The aim is the biaxial strain in the (100) plane that brings the volume per atom of CaTaNb2O6 (Amm2) to 11.910 Å³ within 0.030 Å³. The calculations use PBEsol in Quantum ESPRESSO 7.5. Calculations are available only at -4.5, -3, -1.5 and 0 %.

The first run, at -1.5 %, gives 12.105 Å³. The value so far is too high. Since stretching a crystal usually gives it more volume, the next run used -3 %, which gave 11.903 Å³.

This result lies within the tolerance, which ends the search after two runs. An interpolation between the runs puts the setting for exactly 11.910 Å³ at about -2.95 %.